**Screening crystals of three elements for a chosen value of minimum direct gap**

The question is which of 12 crystals of three elements reaches a minimum direct gap of 1.9 eV within 0.1 eV. Each candidate gets its own PBEsol calculation in SIESTA. For reference, here is the mean nearest-neighbour distance of every candidate from earlier calculations.

| candidate | mean nearest-neighbour distance (Å) |
|---|---|
| Al3BN4 (P-43m) | 1.74 |
| AgAsSe2 (P3m1) | 2.52 |
| KNaS (Pnma) | 2.93 |
| LiH2N (I-4) | 1.31 |
| BaTiO3 (cubic perovskite) | 2.15 |
| SnS2O6 (Pa-3) | 1.64 |
| PbZrO3 (P4mm) | 2.15 |
| Al2GaN3 (P3m1) | 1.90 |
| CsPbBr3 (cubic perovskite) | 3.16 |
| BaSeO4 (F-43m) | 1.93 |
| AlInP2 (Pmc2_1) | 2.42 |
| In3AsP2 (P3m1) | 2.57 |

In earlier results for crystals of three elements, the mean nearest-neighbour distance and the minimum direct gap mostly move in opposite directions, with a larger mean nearest-neighbour distance usually meaning a smaller minimum direct gap. This guides my choice.

My first calculation is for BaSeO4. The result is 3.0 eV. That is too high, so I take a crystal with a larger mean nearest-neighbour distance: AlInP2, with 2.42 Å. It gives 1.6 eV. That is too low, so I take a crystal with a smaller mean nearest-neighbour distance: BaTiO3, with 2.15 Å. It gives 1.9 eV. So this is the one, found after three runs.